For Na2Cd3Te4 (P-43m), a band gap of 1.75 eV is wanted, with a tolerance of 0.01 eV. The pressure is changed from run to run, and the band gap is calculated each time with HSE06@PBE in GPAW 26.7.0. The crystal structures used here had been relaxed beforehand with a different method, PBEsol. The choice of settings is limited, since a run can be set up only at 0, 0.5, 1 and 1.5 GPa.

The search is started at 0 GPa, where 1.66 eV is obtained. The search was started at an extreme setting, and the result came out too low. Only one direction is left open. With 1 GPa, the next run yields 1.75 eV. The target is therefore met within the tolerance, and the search ends here after two runs.